### Tuning the volume per atom of Ir (fcc) by biaxial strain in the (001) plane

Objective: find the biaxial strain in the (001) plane at which the volume per atom of Ir (fcc) reaches 13.51 Å³ within 0.05 Å³. Each run is a PBEsol calculation in the unnamed code. Runs are available only at the following settings: -3, -1.5, 0, +1.5 and +3 %.

First run: setting +1.5 %, result 14.31 Å³. As stretching a crystal usually gives it more volume, a value that is too high indicates on which side to continue. The next run uses -1.5 % and yields 13.79 Å³. The last two results, joined by a straight line, put the target near -3.1 %. The run is made at -3 %, the closest available setting, and gives 13.54 Å³. This is within the tolerance, and the search ends.